# The density of crystals that contain aluminium and the search for a given value

The question was which of 9 crystals that contain aluminium has a density of 3.62 g/cm³, within 0.20 g/cm³. The density had to be calculated with PET-OMat-S in UPET 0.3.1 for one candidate at a time.

The mean atomic mass is already known for every candidate and is listed below:

\begin{tabular}{lr}
\hline
candidate & mean atomic mass (u) \\
\hline
BaZrAl6 (P4/mmm) & 49 \\
Ti2AlW2C3 (P3m1) & 66 \\
TiAlCoIr (P4mm) & 82 \\
Al3B2N5 (R3m) & 17 \\
Hf3AlN (Cmcm) & 115 \\
VAlC2 (R-3m) & 25 \\
Al3Ga3Sb3As2P (P31m) & 70 \\
ScAlGaN3 (Imm2) & 31 \\
Al2Ga5InN8 (I-4m2) & 39 \\
\hline
\end{tabular}

For crystals that contain aluminium, earlier results indicate that the density is mostly higher where the mean atomic mass is higher. The choice of candidates followed this.

The first candidate was ScAlGaN3, for which the density came out as 5.09 g/cm³. That is too high, so I took a crystal with a lower mean atomic mass next: Al3B2N5, with a mean atomic mass of 17 u. It gave 3.25 g/cm³. A straight line through the last two results puts the target at a mean atomic mass of about 20 u. Of the candidates left, VAlC2 comes nearest, at 25 u, and it gave 4.56 g/cm³. I regret that the search ended without finding a crystal that meets the requirement. By the rule that guided it and by the results obtained, the mean atomic mass of the wanted crystal should fall between 17 u and 25 u. No untried candidate lies in that interval. Of all the crystals computed, Al3B2N5 came closest, with 3.25 g/cm³.